The aim is to find the share of Cd replaced by Zn at which CdTe (zinc blende) attains a volume per atom of 28.87 Å³, to within 0.30 Å³. Calculations with bond-order in LAMMPS provide the answer. Runs are available at 0, 25, 50, 75 and 100 % and at no other settings.

A first run at 100 % returns 27.39 Å³. The initial run, at the extreme setting, undershoots. Since nothing lies further out, the search continues inward with 75 %, which returns 29.00 Å³. This meets the target of 28.87 Å³ within the tolerance, so no further runs are needed.